Below, the biaxial strain in the (110) plane is varied for AlGa2As3 (P-4m2) until its band gap lies within 0.040 eV of 0.316 eV. The calculations were done in SIESTA with PBEsol. Calculations are available only at the following settings: 0, +1.5, +3 and +4.5 %.

A first calculation at +4.5 % yields 0.241 eV.

The first run was made at an extreme setting, and the result was below the target. Only one side of the range is left to try. With +3 % the value is 0.446 eV. Neither +3 % nor +4.5 %, which are adjacent settings, gives a result within the tolerance, although 0.316 eV falls between their results. Of the two, +4.5 % is closer, with 0.241 eV. A linear estimate places the crossing at about +4.0 %.